I sought the share of Al replaced by Ga at which the volume per atom of AlAs (rock salt) reaches 18.33 Å³ within 0.03 Å³, using SCAN calculations in VASP. Calculations can be carried out only at the following settings: 0, 25, 50, 75 and 100 %.

I started the search at 75 %, which gave 18.66 Å³. With the result above the target and no direction yet known, I tried 50 % next, which gave 18.48 Å³. A linear estimate from the last two runs places the target near 29 %. I therefore ran at 25 %, the closest setting available, and obtained 18.32 Å³. This is close enough to 18.33 Å³ to fall within the tolerance, so no further runs were needed.